**Adjusting share of F replaced by Cl to reach a target band gap for AlF3 (ReO3 type)**

Which share of F replaced by Cl gives AlF3 (ReO3 type) a band gap of 4.74 eV, within 0.30 eV? Each run is a PBEsol calculation in VASP. Runs are limited to 0, 16.7, 50, 83.3 and 100 %.

The first run, at 50 %, gives 2.19 eV. Too low. One run does not show which way to go, so a second run is made at 16.7 %: 4.56 eV. This is within the tolerance, so the search ends.